Looking among crystals of space group P4/mmm for one with a given mean nearest-neighbour distance

To find a crystal among 14 crystals of space group P4/mmm with a mean nearest-neighbour distance of 2.19 Å (within 0.04 Å), I calculated candidates one at a time using SevenNet-0 in SevenNet 0.13.0. Already known for every crystal is the mean atomic mass, given in the table below.

\begin{tabular}{lr}
\hline
candidate & mean atomic mass (u) \\
\hline
CoSiGe & 53 \\
Ca2ZnCdO4 & 40 \\
Fe2NiPt & 91 \\
W3MoO12 & 52 \\
ZrNbN2 & 53 \\
Ba2LiAlO4 & 47 \\
Ta6PdPt & 173 \\
Ca2ZrTaO6 & 45 \\
CsRbSn2Br6 & 94 \\
TaCo6W & 90 \\
TaNbAg2O6 & 59 \\
Ba2SrSn3O9 & 57 \\
MgZnTe2 & 86 \\
ScHF2 & 21 \\
\hline
\end{tabular}

Among crystals of space group P4/mmm, a higher mean atomic mass mostly goes with a larger mean nearest-neighbour distance, at least in earlier results. That is a useful guide here.

1. The first candidate is ZrNbN2, and its mean nearest-neighbour distance comes out as 2.27 Å.
2. With the last result too high, Ca2ZrTaO6 follows (mean atomic mass 45 u, which is lower), and it gives 2.19 Å.

This one is within tolerance: Ca2ZrTaO6 at 2.19 Å. That makes two runs in all.